**Finding a crystal with a specified maximum zone-centre phonon frequency without LO shift among crystals of space group P-6m2 that contain silver**

Which of 11 crystals of space group P-6m2 that contain silver reaches a maximum zone-centre phonon frequency without LO shift of 238.5 cm⁻¹, within 7.0 cm⁻¹? We answer by computing candidates in turn with PET-OMat-S in UPET.

Earlier calculations give the volume per atom of each candidate, as listed below.

\begin{tabular}{lr}
\hline
candidate & volume per atom (Å³) \\
\hline
In2AgAuPd2 & 18.3 \\
Sr2AgAuSb2 & 29.1 \\
InNi3CuAg & 13.9 \\
AgAu4Pd & 17.8 \\
InNi3AgBi & 16.4 \\
AgAu2Bi & 23.7 \\
KAgMo2C2 & 15.5 \\
AgPd2Sn & 20.0 \\
Co3Ag & 12.7 \\
Ag2AuSn & 20.0 \\
LiLaAg & 24.8 \\
\hline
\end{tabular}

Earlier results for crystals of space group P-6m2 that contain silver show that a larger volume per atom mostly goes with a lower maximum zone-centre phonon frequency without LO shift. This trend guides the choice of candidates.

We compute Co3Ag first and obtain 278.5 cm⁻¹. Since the value is above the target, we try InNi3CuAg, with a larger volume per atom of 13.9 Å³. This gives 240.6 cm⁻¹. This lies within the tolerance, so this crystal is the one looked for.